The minimum direct gap across crystals that contain aluminium: a search for a set value

This search looks for a crystal with a minimum direct gap of 0.387 eV, within 0.080 eV, among 10 crystals that contain aluminium. Each candidate is calculated separately with PBEsol as implemented in VASP 6.6.1. For each candidate, the volume per atom from earlier calculations is given in the following table.

```
candidate    structure  volume per atom (Å³)
Al2Ga3P5          Imm2                20.260
AlGa2Sb3        P6_3mc                28.817
Al5SbAs2P2         R3m                23.072
Al2GaN3         P4/nmm                 8.672
AlTlF4          P4/mmm                14.003
AlIn5As3P3        P3m1                25.869
AlGaIn3P5          R3m                23.280
Al4Ga4SbAs7         Pm                23.500
VAlO4           I4_1/a                 9.806
YSc2AlN4          C2/m                11.381
```

Within crystals that contain aluminium, earlier results associate a larger volume per atom mostly with a smaller minimum direct gap, which guides the choice.

Al2GaN3 is calculated first. Its minimum direct gap is 2.392 eV. The result is too high. The next candidate therefore has a larger volume per atom: Al2Ga3P5, at 20.260 Å³, which gives 1.582 eV. Since the value exceeds the target, the search moves to a larger volume per atom and takes AlIn5As3P3 (25.869 Å³). Its result is 0.300 eV. A linear estimate from the last two results puts the target near a volume per atom of 25.488 Å³. The nearest remaining candidate is Al4Ga4SbAs7 (23.500 Å³), which yields 0.352 eV. This lies within the tolerance, which identifies this crystal as the one sought.